The question is at which pressure the band gap of TaNbO5 (Pm) reaches 3.806 eV, within 0.010 eV. Calculations with HSE06@PBE in GPAW answer it. The crystal structures had been relaxed beforehand with r2SCAN. Each run must use one of the settings 0, 1.5, 3, 4.5 and 6 GPa.

Starting at 6 GPa gives a value of 3.900 eV. The first setting tried was the outermost one available. The value it produced was too high. Only one direction is left open. The next run uses 4.5 GPa and returns 3.803 eV. The result matches the target of 3.806 eV within the tolerance. The search stops after two runs.